At what biaxial strain in the (010) plane does the volume per atom of CoNi2Cu3P3 (Amm2) come to 11.741 Å³, within 0.007 Å³? This is answered by calculations with PBE, carried out in Quantum ESPRESSO 7.5. The settings covered by the runs are -1.5, -1, -0.5 and 0 %. No other settings can be checked with this data.

Starting at 0 %, the calculation gives 11.880 Å³. So far the value is too high. It is known that stretching a crystal usually gives it more volume. This points to -0.5 % as the next setting, and the run there gives 11.831 Å³.

A straight line through the last two runs reaches the target at about -1.42 %. The nearest available setting is -1.5 %, which gives 11.742 Å³. That lies close enough to the target of 11.741 Å³, so no further runs are needed.